The question taken up next concerns TiC (rock salt): which share of Ti replaced by Hf gives it a longitudinal speed of sound of 7.5 km/s, to within 0.2 km/s? It is settled by calculations with PBEsol in VASP. Calculations are available at 0, 25, 50, 75 and 100 % and at no other settings.

Starting at 75 % gives a value of 6.7 km/s.

Because one result cannot indicate the direction, and this one lies below the target, a second point at 100 % is calculated. It comes out at 6.3 km/s.

Fitting a straight line to the last two runs gives an estimate of about 25 % for the target. With 25 % as the nearest available setting, the result is 8.4 km/s.

According to a straight line through the two most recent results, the target lies at about 57 %. Since the nearest setting available is 50 %, the next run is made there and gives 7.4 km/s.

This lies within the tolerance of the target, and the search ends after four runs.